Among 12 crystals of space group R3m, one with a shear modulus of 133.80 GPa is wanted, to within 4.00 GPa. The shear modulus is obtained for each candidate in turn with PBEsol, using VASP.

The following table lists the mean nearest-neighbour distance of the candidates, drawn from calculations carried out earlier.

```
candidate   mean nearest-neighbour distance (Å)
ZnAlPS                                   2.3149
ZnCdSeS                                  2.4409
ZnS                                      2.3198
ZnCd3Te3S                                2.5506
NaAgCl2                                  2.5718
Cd4HgSe4S                                2.6063
Li3NbTe3Se                               2.5356
Al3GaSb3As                               2.5597
VWN                                      2.0513
ZnCd3TeS3                                2.4525
Al2TeC                                   2.1434
AlGaB2N4                                 1.6578
```

The choice is guided by earlier results for crystals of space group R3m: within that group, those with a larger mean nearest-neighbour distance mostly show a lower shear modulus.

1. The search starts with ZnCd3Te3S, which gives 16.41 GPa.
2. The result is below the target, which points to a crystal with a smaller mean nearest-neighbour distance. AlGaB2N4, whose mean nearest-neighbour distance is 1.6578 Å, gives 136.32 GPa.

Being within the tolerance, this crystal satisfies the search, and no further candidates are examined.